For AlGa3O6 (R3), we search for the biaxial strain in the (0001) plane that brings the maximum zone-centre phonon frequency without LO shift to 624.11 cm⁻¹. A result within 3.00 cm⁻¹ counts as a match. The method is PBE, and the program is VASP. The runs are limited to -1.5, 0, +1.5 and +3 %.

The first result, at 0 %, is 663.99 cm⁻¹. This is too high. One run does not show which way to go. So we make a second run at +1.5 %. It gives 643.78 cm⁻¹. We draw a straight line through the last two results. It meets the target at about +3.0 %. So we run at +3 %, the closest available setting, and get 623.36 cm⁻¹. That is close enough to the target of 624.11 cm⁻¹. The search stops here.